The aim of this numerical experiment is to find, among 14 crystals that contain copper, one whose mean nearest-neighbour distance is 2.816 Å within 0.030 Å. The mean nearest-neighbour distance is calculated with WC in SIESTA 5.4.2, one candidate at a time.

Already available for every candidate is the mean atomic mass, listed in the following table.

| candidate | structure | mean atomic mass (u) |
|---|---|---|
| CuAu3 | Cu3Au type | 163.61 |
| InCu3 | P-3m1 | 76.36 |
| ZnCuS2 | C2/m | 48.26 |
| CuAuTe2 | R-3m | 128.93 |
| ZrNiCu | P-62m | 71.15 |
| Cu2S | Pn-3m | 53.05 |
| ScCuS2 | P3m1 | 43.16 |
| InNi2CuSb | P3m1 | 83.50 |
| CsCu2F3 | Cmcm | 52.83 |
| TiCuO2 | R-3m | 35.85 |
| Ni2CuSn3 | R-3c | 89.51 |
| In2Cu9Sn | P-3m1 | 76.69 |
| In4CuAg | I422 | 105.12 |
| LaInCu2 | Heusler | 95.21 |

For crystals that contain copper, earlier results indicate that a higher mean atomic mass mostly comes with a larger mean nearest-neighbour distance, so the next candidate is picked accordingly.

The first candidate is ZnCuS2, for which the mean nearest-neighbour distance comes out as 2.336 Å. To raise the value toward the target, a crystal with a higher mean atomic mass is chosen next: In4CuAg, at 105.12 u, which gives 2.825 Å. Since the value falls inside the tolerance, the search ends here with this crystal as the one sought.